This section determines, by rigid-ion Morse calculations in LAMMPS, the share of Ba replaced by Sr that brings the lattice parameter a of BaSnO3 (cubic perovskite) to 4.069 Å within 0.003 Å. Runs can be performed at 0, 33.3, 66.7 and 100 %, and at no other setting.

Starting at 66.7 %, the result is 4.088 Å. Result above target, direction unknown. Second run at 33.3 %: 4.107 Å. The last step went the wrong way, so the next run is at 100 %, on the other side. It gives 4.068 Å. The result lies within the tolerance, so the search ends here.

Every run from the preceding description appears in the table below, in sequence.

| share replaced (%) | a (Å) |
|---|---|
| 66.7 | 4.088 |
| 33.3 | 4.107 |
| 100 | 4.068 |